The target is a band gap of 0.272 eV for In3TeSeS (Cm), to within 0.002 eV. Runs with PBE+D3(BJ) in the unnamed code at different values of the pressure are used to locate it. Only the settings 0, 1.5, 3 and 4.5 GPa were available for the runs.

We begin at 0 GPa, which yields 0.384 eV. Since the value from the first run is too high and that run already used the end of the range, every remaining candidate lies on one side. The next candidate, 1.5 GPa, gives 0.297 eV.

Going further in the same direction, to 3 GPa, gives 0.272 eV. This is within the tolerance of the target, so the search ends here.